Selecting crystals that contain niobium by their formation energy

Among 14 crystals that contain niobium, we searched for one with a formation energy of -0.7770 eV/atom to within 0.1000 eV/atom. Each candidate was calculated in turn with MACE-MPA-0 as implemented in MACE 0.3.16. The table below lists the mean nearest-neighbour distance of each candidate, taken from earlier calculations.

| candidate | structure | mean nearest-neighbour distance (Å) |
|---|---|---|
| Sr4Nb2O9 | P-3m1 | 2.15 |
| TaNb3P4 | C2/m | 2.46 |
| Nb4CN3 | Cm | 2.24 |
| TiTaNbAl9 | Fmm2 | 2.67 |
| NbMnNiIr | Pmm2 | 2.64 |
| NbMo2Si5Ge | Cm | 2.61 |
| NbPbO3 | cubic perovskite | 2.23 |
| NbN | wurtzite | 1.97 |
| NbMoB4 | Pmmm | 2.00 |
| Ba2LaNbO6 | C2/m | 2.21 |
| Nb4WSi | P4/mcc | 2.64 |
| HfTiNbN3 | Cmmm | 2.19 |
| Ca2ScNbO6 | Pmm2 | 2.03 |
| ZrHfNbGeO8 | P222 | 1.94 |

Earlier results for crystals that contain niobium show that those with a larger mean nearest-neighbour distance mostly have a higher formation energy. This trend guides the choice of candidates.

The first calculation, for TiTaNbAl9, gave -0.3950 eV/atom.

The last result exceeded the target. We therefore moved to a smaller mean nearest-neighbour distance and calculated NbMnNiIr (2.64 Å), obtaining -0.2573 eV/atom.

NbMnNiIr did not follow the rule of thumb, since its result lay further from the target. The mean nearest-neighbour distance is thus only a partial guide. Since the value was above the target, we chose a crystal with a smaller mean nearest-neighbour distance. The choice was TaNb3P4, at 2.46 Å, which gave -0.5971 eV/atom.

Since the value was above the target, we chose a crystal with a smaller mean nearest-neighbour distance. The choice was Nb4CN3, at 2.24 Å, which gave -0.8240 eV/atom.

It is therefore the crystal that was looked for. The search required four runs.